This section seeks the biaxial strain in the (0001) plane at which GaAlN2 (P3m1) attains a minimum direct gap of 4.430 eV, to within 0.010 eV, using GLLB-SC as implemented in GPAW 26.7.0. The geometries were not relaxed anew here, but taken from an earlier relaxation with PBEsol. Calculations are available only at -1, -0.5, 0, +0.5 and +1 %, so the answer can be given only in terms of these settings.

The first setting tried is 0 %, which gives 4.576 eV. The value lies above the target, but one run alone cannot show which way to go, and a second run at -1 % therefore follows. It gives 4.638 eV. This moved the value away from the target, and the search therefore turns to the other side, at +0.5 %, which yields 4.532 eV. This is closer to the target but still short of it, and the search therefore continues in the same direction at +1 %, which yields 4.425 eV. The result is thus within the tolerance, which concludes the search after four runs. Between the runs already made, the value of exactly 4.430 eV would be reached at roughly +0.977 %, according to an interpolation.

The runs described above are collected in the table below, in the order in which they were carried out.

```
strain (%)	minimum direct gap (eV)
0	4.576
-1	4.638
0.5	4.532
1	4.425
```